# Finding a target maximum zone-centre phonon frequency without LO shift among crystals of three elements

Out of 11 crystals of three elements, we look for a crystal whose maximum zone-centre phonon frequency without LO shift comes to 869 cm⁻¹, allowing 30 cm⁻¹. Its maximum zone-centre phonon frequency without LO shift is computed candidate by candidate with WC in SIESTA.

Each candidate's volume per atom is available from earlier calculations, and the table that follows sets these values side by side.

```
candidate         volume per atom (Å³)
MgIn2S4 (spinel)                  22.7
Zn3PbTe4 (P-43m)                  32.0
CaIn2C2 (P2/m)                    17.9
ZnGeO2 (Pmc2_1)                   14.7
Hg4TeSe3 (Cmmm)                   24.4
In2SbAs (P-4m2)                   31.9
HfTiB4 (P6/mmm)                    9.1
Li2PbO2 (C2/c)                    14.6
TiSiO4 (Cmmm)                      9.2
GaInSb2 (P3m1)                    32.1
Ni2PdSn (F-43m)                   13.9
```

Among crystals of three elements, a larger volume per atom has mostly gone together with a lower maximum zone-centre phonon frequency without LO shift in earlier results, and the search uses this to decide which candidate to try.

The first candidate is Li2PbO2, and its maximum zone-centre phonon frequency without LO shift comes out as 753 cm⁻¹. That result is too low, so a crystal with a smaller volume per atom comes next: TiSiO4, whose volume per atom is 9.2 Å³. It gives 853 cm⁻¹. With that, the search is over, since this crystal matches the target within the tolerance after two runs.